Volume per atom of MoSeS (P-6m2) tuned by strain along [11-20] under uniaxial stress

Goal: a volume per atom of 18.31 Å³ (within 0.01 Å³) for MoSeS (P-6m2), to be reached by adjusting the strain along [11-20] under uniaxial stress. All runs used PBE+D3(BJ) in VASP. Settings available for the runs: -1.5, -1, -0.5 and 0 %. Nothing in between could be run.

The series began at 0 %, with a result of 18.45 Å³.

The value so far was too high. Since stretching a crystal usually gives it more volume, the next run used -1 %, on the side this pointed to, and gave 18.33 Å³.

Since the last step had not gone far enough, the next run went further, to -1.5 %, and gave 18.27 Å³.

No setting met the target of 18.31 Å³. The neighbouring settings -1.5 % and -1 % bracketed it, but neither result was within the tolerance. The closest was -1 %, with 18.33 Å³. A straight line between the two results reached the target at about -1.17 %.

The runs were as follows, in the order they were done.

```
strain (%)  volume per atom (Å³)
0                          18.45
-1                         18.33
-1.5                       18.27
```